Using GPAW 26.7.0 at the PBE0@PBE level, we calculate the ionisation energy of 11 films that contain gallium one at a time until a value of 6.3 eV, within 0.1 eV, is found. Prior to these calculations, all structures were relaxed using r2SCAN.

The table below gives the band gap of each candidate, taken from previous calculations.

\begin{tabular}{lrrr}
\hline
candidate & crystal structure & film & band gap (eV) \\
\hline
AlGa4InN6(010) & Cm & 9.8 Å & 3.584 \\
AgGaS2(110) & I-42d & 12.0 Å & 3.503 \\
Al2GaInSbAs3(010) & Cm & 4.2 Å & 2.997 \\
Ga3As2P(100) & I-4m2 & 8.0 Å & 2.425 \\
Al4GaSb5(010) & Imm2 & 10.9 Å & 1.823 \\
Al2GaAs3(11-20) & P3m1 & 10.1 Å & 2.100 \\
Al2GaInN4(010) & Cm & 8.1 Å & 3.385 \\
Ga3AlAs4(11-20) & P3m1 & 6.0 Å & 2.219 \\
GaInP2(11-20) & R3m & 4.0 Å & 3.307 \\
AlGaInN3(001) & P2\_1 & 9.8 Å & 3.479 \\
AlGaIn4N6(010) & Cm & 10.2 Å & 2.342 \\
\hline
\end{tabular}

The choice of candidates is guided by the observation, from earlier results for films that contain gallium, that a larger band gap tends to coincide with a higher ionisation energy. The initial calculation, for Al2GaInN4(010), returns an ionisation energy of 6.7 eV. Since the result lies above the target, the next candidate should have a smaller band gap. The choice is Al2GaInSbAs3(010) (2.997 eV), giving 6.0 eV. The last two results, joined by a straight line, point to a band gap of about 3.163 eV. Among the candidates left, GaInP2(11-20) is nearest, with 3.307 eV, and gives 6.3 eV. This crystal therefore meets the criterion of 6.3 eV, and the search concludes after three runs.